## Biaxial strain in the (0001) plane as a handle on the density of MgCd2O3 (P-3m1)

At which biaxial strain in the (0001) plane does the density of MgCd2O3 (P-3m1) reach 7.03 g/cm³, to within 0.02 g/cm³? We answer this with PBEsol calculations in Quantum ESPRESSO. Runs are possible only at the following settings: -2, -1, 0, +1 and +2 %.

We start at -2 % and obtain 7.13 g/cm³. The value so far is too high. Since stretching a crystal usually lowers its density, the next run uses 0 %, which gives 6.96 g/cm³. A linear estimate from the last two runs puts the target near -0.8 %. We run at -1 %, the closest setting available, and get 7.04 g/cm³. That is within the tolerance, which ends the search after three runs.